## Search over biaxial strain in the (0001) plane for a chosen volume per atom of MgZnCd2O4 (P3m1)

Which biaxial strain in the (0001) plane gives MgZnCd2O4 (P3m1) a volume per atom of 13.17 Å³, within 0.04 Å³? Each run is a PBEsol calculation in GPAW. Runs are limited to -4.5, -3, -1.5 and 0 %.

First run at -1.5 %: 13.68 Å³.

The value so far is too high. Since stretching a crystal usually gives it more volume, the next setting is -4.5 %, which gives 13.19 Å³. This meets the target within the tolerance, and no further runs are needed.